Biaxial strain in the (0001) plane needed for a target volume per atom of Mo4Te2Se3S3 (P3m1)

The question is at which biaxial strain in the (0001) plane the volume per atom of Mo4Te2Se3S3 (P3m1) comes to 20.078 Å³, within 0.030 Å³. The runs use PET-OMat-S+D3(BJ) in UPET 0.3.1. Calculations can be done at 0, +0.8, +1.6 and +2.4 % and at no other setting.

Run 1 is at 0 %. It gives 19.841 Å³.

Result so far: too low. From physics, stretching a crystal usually gives it more volume. The search therefore continues with +0.8 %, which gives 20.068 Å³.

This is within the tolerance. The search ends.